The question is at which share of Ge replaced by Si the lattice parameter b of PdGe (Pnma) comes to 3.4909 Å to within 0.0040 Å. It is answered by calculations with PBEsol in VASP 6.6.1. No setting other than 0, 25, 50, 75 and 100 % can be used in the runs.

An initial run at 50 % returns 3.4786 Å. Too low. To learn which direction raises it, the next run is at 25 %, which gives 3.4898 Å. This meets the target of 3.4909 Å within the tolerance, and the search stops here.